Our goal is a crystal with an ionisation energy of 5.084 eV, within 0.060 eV, chosen from 8 single layers. The calculations use LDA in GPAW, and we run them for one candidate at a time. These calculations did not relax the structures themselves. The structures had already been relaxed with PBE+D3(BJ). The table below lists the band gap of each candidate, known from earlier calculations.

| candidate | band gap (eV) |
|---|---|
| WMo2Se2S4 | 1.715 |
| P | 0.648 |
| SiS2 | 3.109 |
| HfPt2Se6 | 0.632 |
| GaAgBr4 | 1.280 |
| MgZnBr4 | 3.578 |
| Zr2HfSe6 | 0.233 |
| Mg4H2O5 | 2.708 |

When we choose among the candidates, a pattern from earlier results helps. In single layers, those with a larger band gap mostly also have a higher ionisation energy.

First we take MgZnBr4, for which the ionisation energy is 7.396 eV. The result is above the target. Moving to a smaller band gap leads to P, whose band gap is 0.648 eV. The calculation gives 5.089 eV. Because this result is within the tolerance, this crystal is the one we were looking for.